### Finding the pressure at which ZnS (zinc blende) reaches a target minimum direct gap

The aim of this numerical experiment is to find the pressure at which the minimum direct gap of ZnS (zinc blende) reaches 2.681 eV, within 0.020 eV, using r2SCAN calculations in Quantum ESPRESSO 7.5. Before these calculations, the crystal structures had been relaxed with PBE. The setup permits computations at 0, 1.5, 3 and 6 GPa, and no further settings are included in the series.

At 0 GPa, the starting point of the search, the result is 2.499 eV.

With the first run placed at the outermost setting and its result below the target, every remaining candidate lies on one side. The next step is 3 GPa, and it gives 2.678 eV.

Since this falls inside the tolerance, the search ends, after two runs in total.